For LaPb3 (Cu3Au type), the share of Pb replaced by Sn is varied until the Young's modulus lies within 1.0 GPa of 67.5 GPa. The Young's modulus at each setting is calculated with PBE in GPAW. Runs are available only at 0, 33.3, 66.7 and 100 %.

The first run, at 0 %, gives 55.2 GPa.
The starting run, at the edge of the range, returned a value below the target. This leaves settings on a single side. The run with 66.7 % follows and yields 64.5 GPa.
The last two results, joined by a straight line, point to about 88 %. We run the nearest available setting, 100 %, and obtain 70.8 GPa.
No setting meets the target. The neighbours 66.7 % and 100 % bracket 67.5 GPa without either falling within the tolerance. 66.7 % comes closest, at 64.5 GPa, and linear interpolation places the target near 83 %.